### Matching a wanted formation energy among crystals that contain nickel

Can one of 16 crystals that contain nickel reach a formation energy of -0.32 eV/atom? A match within 0.03 eV/atom counts. We test candidates one after another with PET-OMat-S, run in UPET. The mean nearest-neighbour distance of every candidate is already known from earlier calculations. Here they are.

| candidate | structure | mean nearest-neighbour distance (Å) |
|---|---|---|
| Mn2CrNi3P3 | Amm2 | 2.264 |
| Al2NiAg | R3m | 2.595 |
| Fe5Co6NiPt2 | P4mm | 2.455 |
| Al6NiPtRh4 | P4/mmm | 2.586 |
| Co3Ni5Si2Ge2 | P3m1 | 2.345 |
| CoNi2Cu | P-6m2 | 2.467 |
| CoNiSi4 | P4/mmm | 2.319 |
| NiPdSi2 | P2_1/m | 2.351 |
| Al3NiRu3 | Cm | 2.519 |
| InNiCuAg | F-43m | 2.712 |
| NiAgSn | I4/mmm | 2.653 |
| Al3NiCu | I4mm | 2.548 |
| Nb3CoNi4Si4 | Pm | 2.376 |
| Fe4Ni7Pt5 | Cmm2 | 2.560 |
| Ni4Hg3Sn3 | P2/m | 2.644 |
| Fe3CoNi5Pt3 | Pmm2 | 2.588 |

Earlier results give a useful hint, at least for crystals that contain nickel. The mean nearest-neighbour distances and formation energies mostly move together. So a candidate with a larger mean nearest-neighbour distance likely has a higher formation energy.

The search begins with Fe3CoNi5Pt3. The calculation gives -0.17 eV/atom. To bring the value down, we need a smaller mean nearest-neighbour distance. Al3NiRu3 has 2.519 Å and gives -0.43 eV/atom. A linear estimate points to a mean nearest-neighbour distance near 2.548 Å. The nearest remaining candidate is Al3NiCu, with 2.548 Å. Its result is -0.30 eV/atom. That is close enough to -0.32 eV/atom. The search among the crystals ends here.